We look for a crystal with a formation energy of −0.218 eV/atom, give or take 0.030 eV/atom, among 10 crystals that contain titanium. The calculations use PET-OMat-S in UPET and are done for one candidate at a time.

From earlier calculations we already know the mean nearest-neighbour distance of every candidate. These values are collected in the following table.

```
candidate	structure	mean nearest-neighbour distance (Å)
TiC	rock salt	2.169
TiCoAs	half-Heusler	2.428
TiVMoN3	Imm2	2.071
Ti2CuMo	Heusler	2.696
Hf2Ti3MoN6	Cm	2.127
Ti2SiTe6	C2/m	2.754
Ti3NbCo8	P-4m2	2.480
Ti3Co	P4/mmm	2.646
TiNbAl2	I4/mmm	2.830
TiVSi2	Cmmm	2.529
```

For crystals that contain titanium, earlier results suggest that the formation energy tends to be higher when the mean nearest-neighbour distance is larger. We let this guide the search. We start with TiVMoN3. The calculation gives −1.008 eV/atom. This is too low, so we turn to a crystal with a larger mean nearest-neighbour distance: TiVSi2, with 2.529 Å. It gives −0.398 eV/atom. The linear estimate from the last two results is a mean nearest-neighbour distance of about 2.664 Å. We take Ti3Co, whose mean nearest-neighbour distance of 2.646 Å is nearest, and obtain −0.203 eV/atom. The result fits the target of −0.218 eV/atom, so this is the crystal we wanted. In all, the search took three runs.